Tuning the lattice parameter c of CoNi2Si6 (I4/mmm) by pressure

At which pressure does the lattice parameter c of CoNi2Si6 (I4/mmm) reach 16.1195 Å, within 0.0070 Å? Calculations with CHGNet 0.3.0 in the chgnet package answer this. Values are available at 0, 1.5, 3, 4.5 and 6 GPa. Other settings have no entries.

The search begins at 0 GPa, with a result of 16.2724 Å. The last value was too high. It is known that pressure usually shortens the lattice parameters. The next run therefore uses 1.5 GPa, and the result is 16.1424 Å. Still short of the target. We continue in the same direction to 4.5 GPa, which gives 16.0747 Å. A linear estimate places the target at about 2.5 GPa. So the next run is at 3 GPa, which gives 16.1241 Å. This matches the target of 16.1195 Å within the tolerance. The search stops after four runs.

The runs are listed here in the order they were made.

\begin{tabular}{lr}
\hline
pressure (GPa) & c (Å) \\
\hline
0 & 16.2724 \\
1.5 & 16.1424 \\
4.5 & 16.0747 \\
3 & 16.1241 \\
\hline
\end{tabular}